The task: find the pressure at which V3Si (Pm-3n) has a volume per atom of 12.258 Å³, to within 0.040 Å³. We compute with PET-OMat-S in UPET 0.3.1. Only 0, 3, 6, 9 and 12 GPa are available as settings for the runs.

We begin with 0 GPa. The result is 12.992 Å³. We know that pressure lowers the volume per atom. With the current value too high, this points to 6 GPa, which yields 12.584 Å³. The linear estimate from the last two runs points to about 10.8 GPa. We run at 12 GPa, the closest available setting, and obtain 12.243 Å³. This matches the target 12.258 Å³ within the tolerance, so no further run is needed. The search uses three runs.

The following table collects the runs in the sequence in which they are carried out.

```
pressure (GPa)	volume per atom (Å³)
0	12.992
6	12.584
12	12.243
```